It was to be found at which biaxial strain in the (001) plane the density of SnPbO3 (I4/mcm) comes to 9.120 g/cm³, within 0.020 g/cm³. For this, calculations were run with PET-MAD-S 1.6 in UPET. No runs can be made at settings other than -1.5, -0.75, 0, +0.75 and +1.5 %.

A first run was made at 0 % and gave 9.191 g/cm³.

It is known that stretching a crystal usually lowers its density. With the current value too high, the search was therefore moved to +0.75 %, where 9.109 g/cm³ was found.

This agrees with the target of 9.120 g/cm³ within the tolerance. In total, two runs were made.

From interpolation between the runs, about +0.649 % would be needed for exactly 9.120 g/cm³.